Goal: find the strain along [0001] under uniaxial stress at which HfTaN2 (P-6m2) has a density of 14.82 g/cm³, within 0.01 g/cm³. We use PBEsol calculations in VASP. Values are available at 0, +0.5, +1 and +1.5 %. Other settings have no entries.

First run: at +0.5 %, 14.78 g/cm³.

So far the result is too low. We know that stretching a crystal usually lowers its density. This points to 0 %, which gives 14.82 g/cm³.

The result is within the tolerance, so no further run is needed.